### Finding the biaxial strain in the (0001) plane that gives InAg (P-3m1) a chosen density

The aim is to find the biaxial strain in the (0001) plane for which InAg (P-3m1) has a density of 8.888 g/cm³, with a tolerance of 0.010 g/cm³. Each run is a calculation with PBEsol in the unnamed code. Results can be looked up for the settings 0, +1, +2 and +3 %, but not for any intermediate setting.

We start at 0 %, which gives 8.999 g/cm³.

The value so far is too high. Since stretching a crystal usually lowers its density, the next run moves to +1 %, which gives 8.893 g/cm³.

The result lies within the tolerance, and no further runs are needed.